The question was which of 10 crystals of space group C2 has a band gap of 2.5 eV, to within 0.1 eV. I calculated the band gap for one candidate at a time with PBEsol in VASP 6.6.1. The candidates' formation energies, from calculations done earlier, are set out in this table:

| candidate | formation energy (eV/atom) |
|---|---|
| AlGaInSb2As | -0.145 |
| TiNbSi2Ge2 | -0.550 |
| CsRbLa2Si8 | -0.185 |
| ZrHfN2 | -1.980 |
| TiSi2O6 | -2.929 |
| BiSbSe3 | -0.232 |
| In6BiSbAs2P2 | -0.094 |
| GeSnSe2S2 | -0.286 |
| FePdSn3Pb | -0.124 |
| Y2ScCu2AgO6 | -2.390 |

For crystals of space group C2, previous results suggest that where the formation energy is higher, the band gap is mostly smaller. I let that guide the search. The search began with GeSnSe2S2, giving 1.5 eV. With the result too low, I turned to TiNbSi2Ge2, which has a lower formation energy (-0.550 eV/atom), and obtained 0.0 eV. The value for TiNbSi2Ge2 moved away from the target rather than towards it, a sign that the formation energy alone doesn't decide things. Being below the target, this pointed towards a lower formation energy, so I took Y2ScCu2AgO6 next, with a formation energy of -2.390 eV/atom, and got 2.5 eV. This crystal fits the target, so no further candidates needed checking.